Screening crystals that contain germanium by maximum zone-centre phonon frequency without LO shift

Goal: among 12 crystals that contain germanium, find one with a maximum zone-centre phonon frequency without LO shift of 237.29 cm⁻¹, within 20.00 cm⁻¹. Maximum zone-centre phonon frequency without LO shift is calculated one candidate at a time with PET-OMat-S+D3(BJ) in UPET 0.3.1.

Mean atomic mass is already known for all candidates:

```
candidate           mean atomic mass (u)
Li2GeO3 (Cmc2_1)                    22.4
Ge3SeS5 (P3m1)                      50.8
Ge5SnN8 (R-3m)                      42.4
Sr2CaGa3Ge3H3 (R3)                  53.8
ZrGeTe (P4/nmm)                     97.2
GeSnBi4Te8 (Cm)                    146.3
LiGeBSe4 (I-4)                      58.0
Si3Ge6Sn5 (R3m)                     79.5
CsKGe2Cl6 (P4/mmm)                  53.0
SiGeO4 (Cmmm)                       27.5
GeSnSeS3 (P3m1)                     61.1
MgGeN2 (P3m1)                       31.2
```

Earlier results for crystals that contain germanium show that a higher mean atomic mass mostly comes with a lower maximum zone-centre phonon frequency without LO shift. This guides the choice of candidate.

Starting with Si3Ge6Sn5, the maximum zone-centre phonon frequency without LO shift comes out as 368.65 cm⁻¹. The result is above target, so ZrGeTe, with a higher mean atomic mass of 97.2 u, is next. It gives 242.42 cm⁻¹. That matches the target of 237.29 cm⁻¹, so this crystal is the answer. Search closed after two runs.